**Finding the biaxial strain in the (10-10) plane that gives HfTiN2 (P-6m2) a target Fermi velocity**

At which biaxial strain in the (10-10) plane does the Fermi velocity of HfTiN2 (P-6m2) reach 2.96 ×10⁵ m/s, within 0.01 ×10⁵ m/s? Calculations with PBE in SIESTA 5.4.2 answer this. Each crystal structure had been relaxed with PBEsol beforehand. Calculations are available only at the following settings: -3, -2, -1 and 0 %.

At 0 %, the result is 2.98 ×10⁵ m/s. Starting at an extreme setting gave a value above the target. The remaining candidates therefore all lie on one side, and -1 % is tried next. The result is 2.96 ×10⁵ m/s. That falls within the tolerance, which ends the search. It took two runs in total.